# Locating a wanted minimum direct gap among crystals of space group I-4

Calculations with HSE06 in VASP 6.6.1 search 15 crystals of space group I-4 for a minimum direct gap of 2.3 eV, within 0.2 eV, one candidate at a time. We take the geometries from an earlier relaxation with PBE. For every candidate, the mean atomic mass is available beforehand and appears in the table below.

| candidate | mean atomic mass (u) |
|---|---|
| Li2ZnSnSe4 | 64 |
| VAlSn2O8 | 37 |
| CaLa4CdSe8 | 96 |
| Cu2HgSiSe4 | 84 |
| Al5AsP4 | 33 |
| Zr2SiGeO8 | 34 |
| SnSiO4 | 35 |
| ZrHfGe2O8 | 45 |
| ScHf2TaO8 | 59 |
| Cu2HgSiTe4 | 108 |
| ZnHgSiTe4 | 115 |
| Zr2SiPbO8 | 45 |
| Si5GeN8 | 23 |
| AlIn4P5 | 64 |
| ZnIn2Se4 | 87 |

Earlier results for crystals of space group I-4 show that those with a higher mean atomic mass mostly have a smaller minimum direct gap, and this guides the choice of the next candidate.

For the first candidate, Zr2SiPbO8, the calculation gives 3.6 eV.

Too high, so we pick a crystal with a higher mean atomic mass. The choice is Li2ZnSnSe4, at 64 u, which gives 2.4 eV.

This crystal fits the target of 2.3 eV, and the search concludes after two runs in total.